**Choice of biaxial strain in the (111) plane for a target density of CdTe (zinc blende)**

We search for the biaxial strain in the (111) plane that brings the density of CdTe (zinc blende) to 5.667 g/cm³, within 0.010 g/cm³, using r2SCAN+D3(BJ) calculations in VASP 6.6.1. Only the settings 0, +0.75, +1.5 and +2.25 % are accessible to the calculations.

A first run at 0 % gives 5.744 g/cm³. The current value is too high, and stretching a crystal usually lowers its density. The search therefore moves to +0.75 %, which yields 5.694 g/cm³. A straight line through the last two runs reaches the target at about +1.16 %. The nearest available setting, +1.5 %, gives 5.645 g/cm³. None of the available settings meets the target. The results for +0.75 % and +1.5 %, which are neighbours, enclose 5.667 g/cm³ but both lie outside the tolerance. Of the two, +1.5 % is closer, with 5.645 g/cm³. Linear interpolation gives an estimate of about +1.16 %.